This search looks among 13 crystals of space group R3m for one whose band gap is 0.70 eV within 0.08 eV, calculating candidates one by one with AM05 in Elk. The calculations start from structures that had already been relaxed with PBE. The table below gives the known mean atomic mass of each candidate.

| candidate | mean atomic mass (u) |
|---|---|
| InAlN2 | 42 |
| BaTiO3 | 47 |
| Zr2NiPtSn2 | 112 |
| ZnHgTeSe | 118 |
| CsGeCl3 | 62 |
| In2SbAs | 107 |
| Al2AsP | 40 |
| AgInTe2 | 119 |
| InAlSb2 | 96 |
| AlGaSbAs | 73 |
| AlBSbAs | 59 |
| Al2SbAs | 63 |
| MgPbSeS | 86 |

Among crystals of space group R3m, a higher mean atomic mass has mostly gone with a smaller band gap in earlier results, which helped direct the search. We begin with InAlN2, which gives 0.79 eV. To bring the result down, we choose a crystal with a higher mean atomic mass, BaTiO3 at 47 u, which gives 2.57 eV. The result for BaTiO3 moved away from the target, against the rule of thumb, so the mean atomic mass is not all that counts. The search continues. To bring the result down, we choose a crystal with a higher mean atomic mass, Zr2NiPtSn2 at 112 u, which gives 0.67 eV. The search ends with Zr2NiPtSn2, whose result of 0.67 eV meets the target of 0.70 eV, after three runs.